Goal: among 12 crystals of space group P3m1 that contain selenium, find one whose band gap is 0.33 eV within 0.03 eV. Calculations use HSE06@PBE in GPAW 26.7.0, one crystal at a time. Before the calculations, the structures were relaxed with r2SCAN+D3(BJ).

For all candidates, the mean atomic mass is known in advance:

| candidate | mean atomic mass (u) |
|---|---|
| Ga2SeS | 62.6 |
| W2TeSe2S | 114.2 |
| Mo2SeS3 | 61.2 |
| Sn3Se4S2 | 81.8 |
| ZrSnSe3S | 79.8 |
| Sn5Se7S3 | 82.8 |
| Ga6In2Se5S3 | 71.2 |
| Ga8Te3Se5 | 83.5 |
| GeSnSe3S | 76.7 |
| PtSnSe2S2 | 89.3 |
| ZrSnSe2S2 | 72.0 |
| Bi5SbTe7Se2 | 147.9 |

Earlier results for crystals of space group P3m1 that contain selenium show that a higher mean atomic mass mostly goes with a smaller band gap. This guides the choice.

1. The first candidate is Ga8Te3Se5. Its band gap comes out as 1.08 eV.
2. The value is above the target. We move to a higher mean atomic mass and try W2TeSe2S (114.2 u), which gives 1.11 eV.
3. Against the rule of thumb, W2TeSe2S moves away from the target. The mean atomic mass is not all that matters. Since the result is too high, the next candidate has a higher mean atomic mass: Bi5SbTe7Se2, at 147.9 u, giving 0.34 eV.

That matches 0.33 eV. The search ends after three runs.